So for NiRuSi4 (R-3m), we're looking for the pressure where the lattice parameter c comes out at 19.2570 Å, within 0.0200 Å. The runs are PBE, done in CP2K. Runs are possible at 0, 3, 6 and 12 GPa. That's the full list.

Start with 0 GPa. It comes out at 19.5709 Å. The last value was too high. We know pressure usually shortens the lattice parameters. That tells us the side to search. 6 GPa is next, and it gives 19.3980 Å. The straight line through the last two results reaches the target near 10.9 GPa. So next is 12 GPa, the closest we have. That gives 19.2648 Å. That is close enough to 19.2570 Å. The search is done after three runs.